Search over biaxial strain in the (0001) plane for a target mean nearest-neighbour distance of ZrCu2P2 (P-3m1)

The target was a mean nearest-neighbour distance of 2.4011 Å, within 0.0020 Å, for ZrCu2P2 (P-3m1), to be reached by choosing the biaxial strain in the (0001) plane. The calculations were done with MACE-MPA-0 in MACE. The settings open to the runs were limited to -0.8, 0, +0.8 and +1.6 %.

At -0.8 %, the first result was 2.3668 Å. At this point the result was too low. It is known that stretching a crystal usually moves its atoms apart, so the search moved to +0.8 %. This gave 2.3897 Å.

A linear estimate from the last two runs put the target at about +1.60 %, so the next run was at +1.6 %, the closest setting available. It gave 2.4016 Å. With 2.4016 Å at +1.6 %, the target was met and the search stopped after three runs.